# Screening crystals that contain tungsten by formation energy

Goal: among 11 crystals that contain tungsten, one with a formation energy of 0.5053 eV/atom, within 0.0300 eV/atom. The formation energy is calculated per candidate with PET-OMat-S in UPET 0.3.1.

The following table gives the mean nearest-neighbour distance of the candidates, taken from earlier calculations.

```
candidate,mean nearest-neighbour distance (Å)
WMoSb2 (P-6m2),2.74
TiTa2W2C5 (Imm2),2.19
Ti3Co8W (R3m),2.47
Cr5W2N7 (P-6m2),2.07
Ti2W2Si3Ge (Pm),2.58
TiCoRuW (P4mm),2.59
Ru2W (I4/mmm),2.62
HfVW2Si4 (Pm),2.49
NiRuWMo (Pmm2),2.67
Ti3W5 (R32),2.61
HfWMo2N2 (P4mm),2.18
```

For crystals that contain tungsten, earlier results link a larger mean nearest-neighbour distance to a higher formation energy in most cases. The choice of candidates follows this rule.

Starting with Ti3W5, we get 0.0432 eV/atom. We need a higher value and therefore a larger mean nearest-neighbour distance. The next candidate, WMoSb2 (2.74 Å), yields 0.5005 eV/atom. This is the crystal the search was looking for.